Searching crystals that contain gallium for a target minimum direct gap

Using WC in SIESTA 5.4.2, we work through 11 crystals that contain gallium, one at a time, in search of a minimum direct gap of 3.96 eV within 0.10 eV.

Previous calculations already determine the formation energy for every candidate, which the table summarises.

```
candidate	structure	formation energy (eV/atom)
ScGaInBN4	P2/m	-0.6885
Al4GaAsP4	R3m	-0.5271
ScAlGa2O6	R3	-2.7353
AlGaCu2S4	I-4	-0.7357
Ga2In2AsP3	Pmm2	-0.2635
Ga5AsP4	I-4m2	-0.3793
Al2Ga3InP6	P3m1	-0.4011
GaIn3P4	Pmm2	-0.2340
GaIn3P4	R3m	-0.2231
Al2GaB3N6	P3m1	-1.1142
Ga2CdS4	I-4	-0.7164
```

The choice follows a trend from earlier results for crystals that contain gallium: where the formation energy is higher, the minimum direct gap is mostly smaller.

1. The first candidate is Ga5AsP4, and its minimum direct gap comes out as 1.42 eV.
2. The result is too low. A lower formation energy points to ScAlGa2O6, with -2.7353 eV/atom, and the calculation gives 3.95 eV.

The value lies within the tolerance, so this is the crystal in question and no further candidates need checking.